## Selecting from crystals of two elements by band gap

Among 8 crystals of two elements, we look for a band gap of 0.59 eV, allowing 0.10 eV. Candidates are calculated one after another with BEEF-vdW in VASP 6.6.1. The geometries used here come from earlier relaxations with HSE06.

We list the known mean atomic mass for each candidate here.

| candidate | structure | mean atomic mass (u) |
|---|---|---|
| SiO2 | P6_3/mmc | 20.0 |
| SnO2 | Pbcn | 50.2 |
| In2S3 | R-3c | 65.2 |
| TiO2 | P6_3/mmc | 26.6 |
| Mg3N2 | R-3c | 20.2 |
| SiC | P6_3mc | 20.0 |
| SiN2 | Pa-3 | 18.7 |
| GeC | P6_3mc | 42.3 |

For crystals of two elements, earlier results suggest that the band gap is mostly smaller where the mean atomic mass is higher, and the search follows this trend.

The first result, for TiO2, is 3.38 eV.

The value is above the target. The next candidate should have a higher mean atomic mass. SnO2 has 50.2 u, and it gives 1.55 eV.

By a linear estimate the target lies at a mean atomic mass of about 62.6 u. In2S3 (65.2 u) is the nearest candidate left and gives 0.59 eV.

This is the crystal we were after, which completes the search.